Calculations with PET-MAD-S 1.6 (UPET) were used to establish which biaxial strain in the (010) plane brings the volume per atom of Cd3Te2Se (Imm2) to 33.342 Å³, with a tolerance of 0.050 Å³. Only the settings -1.5, -0.75, 0, +0.75 and +1.5 % were accessible in the calculations.

Starting at +1.5 %, the calculation yields 33.578 Å³.

So far the result is too high, and stretching a crystal usually gives it more volume. The search therefore moves to +0.75 %, where the value is 33.318 Å³.

Thus +0.75 % is the setting sought, with 33.318 Å³, reached in two runs.